# Picking a crystal by its band gap from crystals that contain scandium

Which of these 13 crystals that contain scandium has a band gap of 1.6 eV, within 0.1 eV? We calculate the band gap for one candidate at a time, using PBE in Quantum ESPRESSO 7.5.

From earlier calculations we already know the mean nearest-neighbour distance of each candidate. Here they are:

| candidate | structure | mean nearest-neighbour distance (Å) |
|---|---|---|
| ScTaPb2O6 | Amm2 | 2.055 |
| MgScAu6 | P-6m2 | 2.920 |
| ScGaO3 | R32 | 2.012 |
| ScZrTaV | Pmm2 | 2.875 |
| SrSc2NbO6 | R32 | 2.014 |
| ScSe | rock salt | 2.737 |
| ScNiSb | half-Heusler | 2.648 |
| ScZr3N4 | Pm-3m | 2.286 |
| Y2Sc3GaN6 | Cm | 2.225 |
| ScAl2InN4 | R3m | 2.150 |
| ScCl2 | fluorite | 2.767 |
| Sc2O3 | P-3m1 | 2.110 |
| YSc2AlN4 | I4/mmm | 2.154 |

Earlier results for crystals that contain scandium show that those with a larger mean nearest-neighbour distance mostly have a smaller band gap. We use this to guide our choice. We start with ScZr3N4. Its band gap comes out as 0.0 eV. The value is below the target. We move to a smaller mean nearest-neighbour distance and pick ScGaO3, with 2.012 Å, which gives 3.7 eV. A straight line through the last two results puts the target at a mean nearest-neighbour distance of about 2.168 Å. Of the crystals left, YSc2AlN4 comes nearest, with 2.154 Å, and it gives 0.4 eV. With a straight line through the last two results, the target should be at a mean nearest-neighbour distance of about 2.102 Å. Nearest to that among the rest is Sc2O3, at 2.110 Å, which gives 3.4 eV. That is too high, so next we try a crystal with a larger mean nearest-neighbour distance: ScAl2InN4, whose mean nearest-neighbour distance is 2.150 Å. It gives 1.6 eV. This crystal matches the target of 1.6 eV, so we are done after five runs.